Setting the lattice parameter a of AlIn4As3P2 (Cm) by varying the share of In replaced by Ga

The aim is a lattice parameter a of 20.5562 Å for AlIn4As3P2 (Cm), within 0.0700 Å. The share of In replaced by Ga required is searched for with r2SCAN in VASP. No settings other than 0, 25, 50, 75 and 100 % were considered in the runs.

At 50 %, the first run yields 21.1784 Å. With the value too high and only one run available, the direction is unknown. A second run is therefore made at 0 %, giving 21.8446 Å. A linear estimate from the last two runs places the target at about 97 %, so the nearest available setting, 100 %, is used. It gives 20.5074 Å. The target is thus met within the tolerance after three runs.